**Finding the share of Zr replaced by Ru that gives ZrO2 (P2_1/c) a target lattice parameter c**

The target is a lattice parameter c of 5.321 Å (within 0.001 Å) for ZrO2 (P2_1/c). Calculations with PBEsol in the unnamed code locate the required share of Zr replaced by Ru. We considered exclusively the values 0, 6.25, 12.5 and 25 %.

Starting from 12.5 %, the result is 5.314 Å. The value falls short of the target. Since a single run gives no direction, we try 6.25 % next, obtaining 5.309 Å. The linear estimate from the last two runs is about 21.2 %. At 25 %, nearest to it, the result is 5.321 Å. This value is within the tolerance, and the search stops here after three runs.